### Selecting one of the crystals of 5 elements by its mean nearest-neighbour distance

Goal: among 10 crystals of 5 elements, find one with a mean nearest-neighbour distance of 2.0795 Å within 0.0300 Å. The mean nearest-neighbour distance is computed with PBEsol in VASP 6.6.1 for one candidate after another. The mean atomic mass is already known for every candidate and is listed below.

| candidate | structure | mean atomic mass (u) |
|---|---|---|
| BaSrHfTiO6 | Pmm2 | 54.73 |
| TiSiGe2N4O2 | P1 | 30.92 |
| Tl2Fe2Ni2TeS3 | C2 | 86.16 |
| BaCaGe2H4O8 | I-4 | 28.42 |
| Zr2Ta2PC2N | P4/mmm | 76.67 |
| Ta3Nb2VAs3P3 | C2 | 91.44 |
| CaGeSnPb5O2 | Amm2 | 129.94 |
| MgZnSiGeN4 | P1 | 30.80 |
| YScAlInO6 | R3 | 37.17 |
| SrCaTiRuO6 | Pmmm | 37.26 |

Earlier results for crystals of 5 elements show that those with a higher mean atomic mass mostly have a larger mean nearest-neighbour distance. I used this to guide the choice. First run: Tl2Fe2Ni2TeS3, giving 2.4237 Å. That is too high, so the next candidate should have a lower mean atomic mass. I chose BaSrHfTiO6, whose mean atomic mass is 54.73 u. It gives 2.1125 Å. The value lies above the target, which points to a lower mean atomic mass. The next candidate is SrCaTiRuO6, with 37.26 u, and it yields 2.0813 Å. This is the crystal I was looking for, so the search ends here.